Dependence of the mean nearest-neighbour distance of CaSe (rock salt) on thickness of a film with (001) faces

Calculations with PBE in VASP locate the thickness of a film with (001) faces that brings the mean nearest-neighbour distance of CaSe (rock salt) to 2.9262 Å, within 0.0010 Å. Values exist only at 5.9, 8.8, 11.8 and 14.7 Å, with no intermediate settings.

A first calculation at 8.8 Å yields 2.9402 Å.
This is too high, and the direction is not yet known, so a second run is made at 11.8 Å, giving 2.9453 Å.
Since the value moved away from the target, 5.9 Å, on the opposite side, is tried: 2.9269 Å.
This meets the target within the tolerance and concludes the search.